We determine, with PBEsol in VASP 6.6.1, the biaxial strain in the (010) plane at which FeCoNiPt (Pmmm) attains a strain normal to the plane of 2.0 % to within 0.2 %. Calculations are available only at -1.6, -0.8, +0.8 and +1.6 %.

A first calculation at +0.8 % yields −1.0 %. The result so far is too low. Given that a crystal that is stretched in a plane usually gets thinner across it, −0.8 % is run next and yields 0.9 %.

A linear estimate from the last two runs points to about −1.73 %. We run the nearest setting, −1.6 %, and obtain 1.9 %. This is within tolerance of the target, and no further runs are needed.

The table below lists every run in chronological order.

```
strain (%)  normal strain (%)
0.8                      −1.0
−0.8                      0.9
−1.6                      1.9
```